### Which biaxial strain in the (100) plane yields the wanted band gap for Ga2SeS2 (Imm2)

At what biaxial strain in the (100) plane does Ga2SeS2 (Imm2) have a band gap of 1.616 eV, within 0.005 eV? G0W0@PBE runs in VASP 6.6.1 are used to find out. These calculations used structures already relaxed with PBE. The available settings are -1.2, 0, +1.2 and +2.4 %, and nothing in between can be run.

A first calculation at +1.2 % returns 1.585 eV. Below target. A second run at +2.4 % is needed to see the direction, and it gives 1.545 eV. A straight line through the last two runs reaches the target near +0.3 %. The nearest available setting is 0 %, which gives 1.616 eV. Here the search ends, since the result is within the tolerance.